**Which of the crystals that contain bismuth has the wanted band gap?**

Out of 14 crystals that contain bismuth, which one has a band gap of 0.5 eV (within 0.1 eV)? To find out, we calculated the band gap for the candidates one after the other, using G0W0@PBE in VASP 6.6.1. The geometries were relaxed first, using PBE, and then kept fixed for these calculations. For every candidate the mean atomic mass is already known, and we list it here.

| candidate | mean atomic mass (u) |
|---|---|
| ScBiO3 (R3c) | 60.4 |
| Ba2TaBiO6 (C2/m) | 76.1 |
| VBi2AsO8 (I-4) | 56.0 |
| ScBiTeO2 (I4mm) | 82.7 |
| NaBiO2 (P4mm) | 66.0 |
| NaBiBr2F2 (P4mm) | 71.6 |
| ScNiBi (half-Heusler) | 104.2 |
| Sc2AlBiO6 (R-3) | 42.2 |
| NaSn2BiO6 (P4mm) | 56.5 |
| BaLiBi (P-6m2) | 117.8 |
| YBi2ClO4 (P4/mmm) | 75.8 |
| ScAlBi2O6 (P-6m2) | 58.6 |
| Cs2NaBiF6 (Fm-3m) | 61.2 |
| Li3Bi (P6_3/mmc) | 57.4 |

Among crystals that contain bismuth, earlier results show that a smaller band gap is mostly found where the mean atomic mass is higher. This guided our choice.

We started with NaBiBr2F2, which gives 3.0 eV.

This is too high, so next we tried a crystal with a higher mean atomic mass: ScNiBi, whose mean atomic mass is 104.2 u. It gives 0.5 eV.

This meets the target: ScNiBi gives 0.5 eV, which is close enough to 0.5 eV. We needed two runs in total.